Calculations with PBE+D3(BJ) (VASP) were used to establish which strain along [11-20] under uniaxial stress brings the volume per atom of TaWSe3S (P3m1) to 19.76 Å³, with a tolerance of 0.03 Å³. At -4.5, -3, -1.5 and 0 %, and at no other setting, runs could be performed.

Starting at 0 %, the calculation yields 19.94 Å³. It is known that stretching a crystal usually gives it more volume. With the current value too high, -3 % is chosen next and yields 19.56 Å³. Next, -1.5 % is chosen as the available setting nearest to -1.4 %, where a straight line through the last two results meets the target. It gives 19.75 Å³. With this value inside the tolerance, the search is complete.